Among 10 crystals of space group P6_3/mmc, we search for a Young's modulus of 135.79 GPa, with a tolerance of 9.00 GPa. The Young's modulus is calculated for one candidate after another, with PBEsol in the unnamed code. The table below lists the mean nearest-neighbour distance of each candidate. These values come from earlier calculations.

```
candidate,mean nearest-neighbour distance (Å)
Rb3Mo2Cl9,2.619
Rb3Cr2Cl9,2.542
BaTaS3,2.654
CeNiAs,2.571
YTaN2,2.252
Nb2RuC,2.310
ZrInNi2,2.568
Zr2RuN,2.388
Rb3W2Cl9,2.622
YGaPt2,2.687
```

Earlier results for crystals of space group P6_3/mmc show a trend. Those with a larger mean nearest-neighbour distance mostly have a lower Young's modulus. I used this to choose the next candidate. We start with Rb3Mo2Cl9. The result is 16.52 GPa. That value is too low. We move to a smaller mean nearest-neighbour distance and take ZrInNi2, whose mean nearest-neighbour distance is 2.568 Å. The result is 157.16 GPa. Fitting a straight line to the last two results, we expect the target at a mean nearest-neighbour distance of about 2.576 Å. The best match left is CeNiAs, with 2.571 Å. This gives 139.79 GPa. The value is close enough to 135.79 GPa. This crystal is the answer.